**Which of the crystals of space group I4/mmm has the maximum zone-centre phonon frequency without LO shift I want?**

The task: find among 9 crystals of space group I4/mmm one whose maximum zone-centre phonon frequency without LO shift is 221.39 cm⁻¹, within 20.00 cm⁻¹. I worked through the candidates one at a time with PBE+D3(BJ) in VASP. For each candidate, the volume per atom is known from earlier calculations. Here are the values.

| candidate | volume per atom (Å³) |
|---|---|
| LaI2 | 34.729 |
| WP2 | 13.295 |
| WGe2 | 14.974 |
| WSi2 | 13.256 |
| CuSn2 | 20.898 |
| SnF4 | 13.805 |
| Pt3Te2 | 20.570 |
| MoAs2 | 15.689 |
| GeF4 | 12.685 |

Earlier results offer a useful hint for crystals of space group I4/mmm. Those with a larger volume per atom mostly have a lower maximum zone-centre phonon frequency without LO shift, so I chose with that in mind.

1. I started with WGe2, which gives 272.08 cm⁻¹.
2. Since the value is too high, I chose MoAs2, with a volume per atom of 15.689 Å³, which is larger. The result is 229.62 cm⁻¹.

This crystal fits the target of 221.39 cm⁻¹, and I stopped there after two runs.